For HfTi3O8 (Immm), which biaxial strain in the (001) plane gives an effective hole mass of 2.32 mₑ within 0.01 mₑ? Calculations with PBEsol in VASP decide. The admissible settings are 0, +0.75, +1.5 and +2.25 %, and no others.

First run, at 0 %: 2.36 mₑ. Since the first run already sat at an end of the range and came out too high, every remaining candidate lies on one side of it. Next: +0.75 %. Result: 2.32 mₑ. That meets the target of 2.32 mₑ within the tolerance, so no further run is needed.